This search runs through 9 crystals that contain silicon one by one. It stops at a Debye temperature of 275 K, within 10 K. All calculations use CHGNet 0.3.0 in the chgnet package.

Earlier calculations give the volume per atom of each candidate:

```
candidate,structure,volume per atom (Å³)
TaSi2,P6_222,14.67
TiZn2Ni2SiO8,Imm2,10.42
Si3N4,I-43d,9.75
ZnSiP2,I-42d,19.29
SiO2,P3_221,13.82
ZrWSi2O8,Pm,10.30
Ni3Si,Cu3Au type,10.69
Hf2WSiO8,P2,11.20
Si2Sn,P3m1,25.23
```

Earlier results for crystals that contain silicon show a trend. Those with a larger volume per atom mostly have a lower Debye temperature. This guides the choice. The search starts with SiO2. The result is 542 K. That is too high. The next candidate has a larger volume per atom: ZnSiP2, at 19.29 Å³. It gives 267 K. This is the crystal that was looked for. The search took two runs.